We want to find the biaxial strain in the (001) plane at which the volume per atom of Mg3Zn2CdO6 (Cm) comes to 12.88 Å³, to within 0.02 Å³, using PBE calculations in VASP 6.6.1. The calculations can be done at -2, -1, 0, +1 and +2 % and at no other settings.

Our first calculation was done at +2 %. It gives 13.21 Å³.

Our current value was too high. Physics helps here: stretching a crystal usually gives it more volume. That fixes the side of the next setting, +1 %, and the run there gave 13.11 Å³.

A linear estimate from the two most recent runs gives about -1.3 %. The nearest available setting is -1 %, which yields 12.87 Å³.

With 12.87 Å³ at -1 %, the target is reached, and the search is complete after three runs.